Finding a given ionisation energy within films with (10-10) faces

One at a time, 12 films with (10-10) faces are calculated with LDA in GPAW until one reaches an ionisation energy of 5.5 eV, within 0.1 eV. Structures come from a prior relaxation with PBEsol. Earlier calculations provide these band gaps for the candidates:

| candidate | crystal structure | film | band gap (eV) |
|---|---|---|---|
| CdTe(10-10) | wurtzite | 7.9 Å | 1.3 |
| Al3GaIn2N6(10-10) | – | 9 Å, In at the surface | 1.2 |
| GaN(10-10) | wurtzite | 8.3 Å | 1.7 |
| K2GeF6(10-10) | P-3m1 | 19.5 Å | 5.8 |
| SiO2(10-10) | P3_121 | 10.0 Å | 4.0 |
| Sn(10-10) | P6_3/mmc | 8.0 Å, H-capped | 0.6 |
| GeSn(10-10) | wurtzite | 7.5 Å, H-capped | 0.7 |
| Al5GaN6(10-10) | – | 9 Å, Al at the surface | 2.9 |
| AlGaInAs3(10-10) | – | 7 Å, As at the surface | 0.9 |
| Ca2HN(10-10) | P-3m1 | 9.0 Å | 1.2 |
| Mg4CdO5(10-10) | – | 14 Å, Cd at the surface | 1.4 |
| MgO(10-10) | wurtzite | 11.4 Å | 2.9 |

Within films with (10-10) faces, earlier results indicate that the ionisation energy is mostly higher where the band gap is larger. This guides which candidate comes next.

For AlGaInAs3(10-10), the first candidate, the ionisation energy comes out as 5.0 eV. A larger band gap should raise the result, so CdTe(10-10) (1.3 eV) follows and gives 5.5 eV. With this result, the crystal sought is found after two runs.